Tuning the band gap of AgCNO (Cmcm) by pressure

To establish the pressure that gives AgCNO (Cmcm) a band gap of 1.74 eV, within 0.03 eV, a series of EV93 calculations is run in VASP. The underlying structures are those obtained from an earlier relaxation with r2SCAN+D3(BJ). Calculations are available only at 0, 2, 4, 6 and 8 GPa.

The first run, at 4 GPa, gives 1.81 eV. This is above the target. As a single run does not show which direction to take, a second run is made at 0 GPa. It gives 2.18 eV. The previous step proved to be in the wrong direction. The next run is placed on the other side, at 8 GPa, and returns 1.66 eV. A linear estimate from the last two runs places the target at about 6.8 GPa. The run is made at 6 GPa, the nearest available setting, and gives 1.73 eV. This is within the tolerance of the target, and the search ends here.

A complete list of the runs, in the order in which they were made, is given in the table below.

| pressure (GPa) | band gap (eV) |
|---|---|
| 4 | 1.81 |
| 0 | 2.18 |
| 8 | 1.66 |
| 6 | 1.73 |